I go through 11 crystals that contain palladium one by one, calculating the density with PBE in VASP, until one is within 0.100 g/cm³ of 3.528 g/cm³.

Known mean atomic mass of each candidate:

```json
[
  {"candidate": "FeNiPd2O4 (C2/m)", "mean atomic mass (u)": 48.9},
  {"candidate": "PdSi (rock salt)", "mean atomic mass (u)": 67.3},
  {"candidate": "CoPd (P4/mmm)", "mean atomic mass (u)": 82.7},
  {"candidate": "FeNi9PdPt (P4mm)", "mean atomic mass (u)": 73.8},
  {"candidate": "PdSe (rock salt)", "mean atomic mass (u)": 92.7},
  {"candidate": "Al2NiPd (P2_1/m)", "mean atomic mass (u)": 54.8},
  {"candidate": "Na2PdH2 (I4/mmm)", "mean atomic mass (u)": 30.9},
  {"candidate": "Ni4CuPdSn2 (R-3m)", "mean atomic mass (u)": 80.3},
  {"candidate": "In4Ni6AgPd (Pmm2)", "mean atomic mass (u)": 85.5},
  {"candidate": "InPd (CsCl type)", "mean atomic mass (u)": 110.6},
  {"candidate": "CuPdSn2 (Pmma)", "mean atomic mass (u)": 101.8}
]
```

In earlier results for crystals that contain palladium, mean atomic masses and densities mostly rise together, a higher mean atomic mass with a higher density. That guides which candidate I try.

Run 1 is PdSe, giving 8.327 g/cm³. Above target, so I go to Na2PdH2, with a lower mean atomic mass of 30.9 u, and get 3.503 g/cm³. That is the one. I stop here.